Among 9 crystals of space group I-42d that contain arsenic, one with a longitudinal speed of sound of 4.6 km/s to within 0.1 km/s was sought. Candidates were calculated one at a time with PET-OMat-S in UPET.

For reference, the table below lists the volume per atom of all candidates, taken from earlier calculations.

\begin{tabular}{lr}
\hline
candidate & volume per atom (Å³) \\
\hline
MgHfAs2 & 28.0 \\
MgSiAs2 & 24.1 \\
In2AsP & 28.0 \\
ZnGeAs2 & 23.6 \\
ZnSiAs2 & 22.2 \\
BeGeAs2 & 20.3 \\
ZnSnAs2 & 26.3 \\
BeSiAs2 & 19.4 \\
CdSnAs2 & 29.6 \\
\hline
\end{tabular}

In earlier results for crystals of space group I-42d that contain arsenic, a larger volume per atom usually came with a lower longitudinal speed of sound. Candidates were selected with this in mind.

For CdSnAs2, the first candidate, the result is 3.6 km/s. Since the value is below the target, the next choice is ZnSnAs2, whose volume per atom is smaller at 26.3 Å³. The result is 4.1 km/s. From a straight line through the two most recent results, the target corresponds to a volume per atom of roughly 23.0 Å³. The nearest remaining candidate, ZnGeAs2 (23.6 Å³), gives 4.6 km/s. Because this result lies within the tolerance, this crystal is the one sought, identified after three runs.